**Searching crystals of three elements for a target minimum direct gap**

The aim is to find, among 17 crystals of three elements, one with a minimum direct gap of 4.101 eV, to within 0.200 eV. Candidates are calculated one after another with r2SCAN, using GPAW. From previous calculations, the formation energies of the candidates are:

| candidate | structure | formation energy (eV/atom) |
|---|---|---|
| TaNbN2 | Cm | −0.9190 |
| Ag3AsO3 | R3c | −0.6176 |
| K5LiSe3 | P-62m | −1.1821 |
| Rb4SiO4 | P-1 | −2.1219 |
| Na2SnAs2 | Ibam | −0.4256 |
| In2CdS4 | I-4 | −0.7958 |
| TiSiO4 | P321 | −3.0227 |
| NaTlS2 | R-3m | −0.7206 |
| Si14GeC | P-4m2 | 0.0829 |
| Si3SnO8 | Fmm2 | −2.5046 |
| Cu2PbO2 | I4_1/amd | −0.6721 |
| InBP2 | P-4m2 | −0.0295 |
| Mg3Te2Se | C222 | −1.0708 |
| NaMgSb | P4/nmm | −0.6593 |
| Si3Ge12Sn | Pm | 0.0346 |
| Sr2FeH6 | Fm-3m | −0.5758 |
| TiSiO4 | F-43m | −3.0315 |

To choose among the candidates, we use what earlier results show for crystals of three elements: a higher formation energy mostly comes with a smaller minimum direct gap.

Candidate 1 is TiSiO4 (F-43m). The calculation gives 4.791 eV.

Since the value lies above the target, we take Si3SnO8, whose formation energy is higher at −2.5046 eV/atom. Its result is 4.296 eV.

This crystal is the one that was looked for, so the search stops here.